# Finding the right biaxial strain in the (0001) plane for the strain normal to the plane of Zn2TeS (R3m)

This search looks for the biaxial strain in the (0001) plane that gives Zn2TeS (R3m) a strain normal to the plane of -0.9 %, within 0.1 %. Each run is a calculation with PET-OMAD-S in UPET 0.3.1. The calculations could be run only at -1.6, -0.8, +0.8 and +1.6 %.

We start at -1.6 %. The result is 1.2 %. A known effect guides the next step: a crystal that is stretched in a plane usually gets thinner across it. The value so far is too high. So the search moves to +0.8 %. That run gives -0.4 %. A straight line through the last two runs reaches the target at about +1.55 %. The nearest available setting is +1.6 %, which gives -0.9 %. That counts as a match for -0.9 %. The search stops after three runs.